Our goal here is a density of 3.43 g/cm³ for GaB3PN3 (Pmm2), within 0.03 g/cm³. We vary the pressure and calculate each setting with GFN1-xTB in tblite 0.8.0. The settings we can actually compute are 0, 2, 4 and 8 GPa, and that is the full list.

We begin with 0 GPa, which gives 3.03 g/cm³. Right now we are too low. Here the physics helps: pressure raises the density. That points us to 2 GPa, which gives 3.35 g/cm³. That step goes the right way but not far enough, so we push on to 4 GPa, which gives 3.50 g/cm³. No setting does the job. The neighbours 2 GPa and 4 GPa bracket 3.43 g/cm³, but both miss the tolerance. Of the two, 4 GPa gets nearest, with 3.50 g/cm³. Interpolating linearly between them, we would hit 3.43 g/cm³ at about 3.1 GPa.